The question addressed here is which thickness of a film with (10-10) faces gives CdTe (wurtzite) a band gap of 2.053 eV, to within 0.030 eV. Runs are carried out with r2SCAN+rVV10 in VASP. Structural relaxation was carried out separately, with PBE, before the present calculations were run. It should be borne in mind that the workflow permits runs at 4, 8.1, 12.1 and 16.2 Å alone.

Starting at 8.1 Å yields 1.725 eV. This is below the target, and a single run does not show which way to move, so a second run is made at 16.2 Å. It gives 1.449 eV. That moved away from the target, so the search turns round to 4 Å, giving 2.066 eV. The result is within tolerance, which concludes the search.